We calculate the band gap of Ga3AlN4 (P3m1) with PBE+D3(BJ) in SIESTA at several values of the biaxial strain in the (10-10) plane until it equals 2.24 eV within 0.03 eV. Before these calculations, the structures were relaxed using PBEsol. The search is restricted to the settings -2.4, -1.2, 0, +1.2 and +2.4 %.

A first run at +2.4 % yields 2.02 eV. Since the first run, at an end setting, already gave a value that is too low, only one side is left. Next: 0 %, giving 2.46 eV.

A straight line through the last two runs reaches the target near +1.2 %. The nearest available setting, +1.2 %, gives 2.24 eV. This is within the tolerance of the target, so the search ends.